Goal: a density of 16.67 g/cm³, within 0.20 g/cm³, among 13 crystals of space group R-3m. The density comes from PBE calculations in the unnamed code, one candidate at a time.

Each candidate's mean atomic mass is already available and appears in the table below.

\begin{tabular}{lr}
\hline
candidate & mean atomic mass (u) \\
\hline
FeCo & 57.39 \\
Sn4As3 & 99.94 \\
MgZn3Sn2O8 & 41.85 \\
Nb2CN & 52.96 \\
FeCo2Ni4 & 58.35 \\
LiBiS2 & 70.01 \\
Li4CdP2 & 28.87 \\
InBi & 161.90 \\
GdYP2 & 77.03 \\
KYS2 & 48.03 \\
InFe2Co4Sb & 73.00 \\
Co3Cu3Sn2 & 75.61 \\
CuAu4 & 170.29 \\
\hline
\end{tabular}

The choice is guided by earlier results for crystals of space group R-3m. In these, crystals with a higher mean atomic mass mostly also have a higher density.

1. The first candidate is Sn4As3, and its density comes out as 6.35 g/cm³.
2. Below target. The next choice is CuAu4, with a higher mean atomic mass of 170.29 u, giving 16.69 g/cm³.

This is the crystal that was looked for, so the search ends here.